Which strain along [100] under uniaxial stress gives GdScO3 (Pnma) a uniaxial stress of -7.559 GPa, within 0.700 GPa? We find out by calculation with rigid-ion Morse in LAMMPS. Runs are available only at -3, -1.5, +1.5 and +3 %.

The first run, at -1.5 %, gives -3.683 GPa. At this point the value is too high. A known fact helps here: more stretching needs more tensile stress. It points the search toward -3 %. The value for -3 % is -7.430 GPa. This falls within the tolerance. No further runs are needed.